## LuH2 (fluorite): lattice parameter a against share of Lu replaced by Ti

Calculations with PBE in GPAW are used to find a suitable share of Lu replaced by Ti for LuH2 (fluorite). The target is a lattice parameter a of 4.7253 Å. The tolerance is 0.0300 Å. Only the settings 0, 25, 50, 75 and 100 % are available for runs.

At 75 %, the first run gives 4.5712 Å. The result lies below the target. The direction of change is not yet known. The next run, at 100 %, gives 4.4218 Å. A straight line through the last two runs reaches the target at about 49 %. The nearest available setting is 50 %. The run at 50 % gives 4.7192 Å. The target of 4.7253 Å is reached within the tolerance. The search stops after three runs.